At what biaxial strain in the (001) plane does the volume per atom of HfSi2GeO8 (I-4m2) come to 9.934 Å³, within 0.020 Å³? This is answered by calculations with MACE-MPA-0, carried out in MACE 0.3.16. The settings covered by the runs are -3, -2, -1 and 0 %. No other settings can be checked with this data.

The first run, at 0 %, gives 10.251 Å³. We know that stretching a crystal usually gives it more volume. With the value so far too high, the next run is placed at −2 %. It gives 10.005 Å³. The last two runs define a straight line that meets the target at about −2.6 %. The nearest setting available is −3 %, where the calculation gives 9.893 Å³. No setting meets the tolerance. The target of 9.934 Å³ lies between the results for −3 % and −2 %, which are neighbouring settings, but neither result is close enough. The closest is −3 %, with 9.893 Å³. A straight line between the two results reaches 9.934 Å³ at about −2.6 %.